Choosing the biaxial strain in the (010) plane for LaGaO3 (Imma) to reach a set minimum direct gap

For LaGaO3 (Imma), the aim is a minimum direct gap of 3.585 eV within 0.008 eV. The biaxial strain in the (010) plane is varied, and each setting is calculated with PBE in VASP. Structural relaxation had been done separately, with PBEsol, prior to the calculations reported here. We were able to run the calculations at -0.75, 0, +0.75 and +1.5 %, and at no other settings.

At 0 %, the starting point, the result is 3.706 eV. That result is too high. To see which direction lowers it, a second run is made at +0.75 %, giving 3.661 eV. A straight line through the last two runs reaches the target at about +2.02 %. The nearest available setting is +1.5 %, which gives 3.581 eV. This lies within the tolerance, which completes the search.